The task is to find, among 12 crystals of space group R3m, a crystal whose Debye temperature is 444.2 K to within 20.0 K. Candidates are computed one by one with LDA in the unnamed plane-wave code. The mean nearest-neighbour distance of each candidate is known from earlier calculations and is listed below.

```
candidate    mean nearest-neighbour distance (Å)
Ga2AsP                                      2.36
AlGa4In3P8                                  2.37
Ga3InSbP3                                   2.41
Si7GeSnC7                                   1.94
SnTe                                        3.11
Sc3GaInN5                                   2.19
Si7Ge7SnC                                   2.25
ScInCdO4                                    2.08
GaIn3SbP3                                   2.47
GeTe                                        2.81
Zn2Cd2Te3Se                                 2.60
Al2AsP                                      2.37
```

Among crystals of space group R3m, a larger mean nearest-neighbour distance has mostly gone together with a lower Debye temperature in earlier results, and we use this to choose. For the first candidate, Sc3GaInN5, the calculation gives 665.8 K. To bring the value down, we pick Zn2Cd2Te3Se, whose mean nearest-neighbour distance of 2.60 Å is larger. This yields 195.5 K. The result lies below the target. We therefore move to Si7Ge7SnC, with a smaller mean nearest-neighbour distance of 2.25 Å, and obtain 431.2 K. Since the result lies within the tolerance, this is the crystal sought and no further candidates need checking.